The biaxial strain in the (11-20) plane at which MgZn4CdS6 (R3m) reaches a given mean nearest-neighbour distance

Target: a mean nearest-neighbour distance of 2.325 Å for MgZn4CdS6 (R3m), within 0.001 Å. Variable: biaxial strain in the (11-20) plane. Method: LDA in VASP. Only the following settings are available: -1, -0.5, 0, +0.5 and +1 %.

Start at +1 %. Result: 2.329 Å.

Because stretching a crystal usually moves its atoms apart and the current value is too high, the next setting to try is +0.5 %. This yields 2.325 Å.

The target was 2.325 Å. This result is within the tolerance, so the search ends.